Calculations with LDA (CP2K) are used to find the biaxial strain in the (001) plane that brings the density of Sb4As3I3 (C2/m) to 6.162 g/cm³, within 0.009 g/cm³. Calculations are available only at the following settings: -2, -1, 0, +1 and +2 %.

An initial run at 0 % gives 6.192 g/cm³. The current value is too high. Since stretching a crystal usually lowers its density, the next run uses +2 % and gives 6.100 g/cm³. The linear estimate is +0.7 %. The nearest setting, +1 %, is calculated next and gives 6.146 g/cm³. The target of 6.162 g/cm³ falls between the results of the adjacent settings 0 % and +1 %, and neither result lies within the tolerance, so no setting qualifies. The best available is +1 %, giving 6.146 g/cm³. Interpolating linearly gives an estimate of about +0.7 %.